In this example, the question is at which strain along [010] under uniaxial stress the density of CrW2Mo5N8 (Pm) reaches 10.95 g/cm³, within 0.01 g/cm³. To answer it, we run calculations with PBEsol in VASP 6.6.1. In this tutorial, the only settings we can run are -3, -2, -1 and 0 %.

At 0 %, the first run comes out at 10.85 g/cm³. So far the value is too low. Since stretching a crystal usually lowers its density, the next setting should lie on the side this points to, so we try -1 %. It gives 10.91 g/cm³. Using a straight line through the two latest results, the estimate is about -1.7 %. The closest setting we can use is -2 %, and it yields 10.97 g/cm³. No setting gives a result within the tolerance. The two neighbours -2 % and -1 % have results on either side of the target of 10.95 g/cm³, and -2 % is the closer of them with 10.97 g/cm³. A straight line between the two results would meet the target at about -1.7 %.